Finding the biaxial strain in the (0001) plane at which the volume per atom of TiNiO3 (R3c) is 10.10 Å³, within 0.02 Å³, took several r2SCAN calculations in VASP, which I describe below. Bear in mind that the calculations can be set up at -2, -1, 0, +1 and +2 % and at no other settings.

I started at −1 % and got 9.90 Å³. Since the value was too low and stretching a crystal usually gives it more volume, the sensible next step was +1 %. It gave 10.11 Å³. Since this lies within the tolerance, the search was complete after two runs.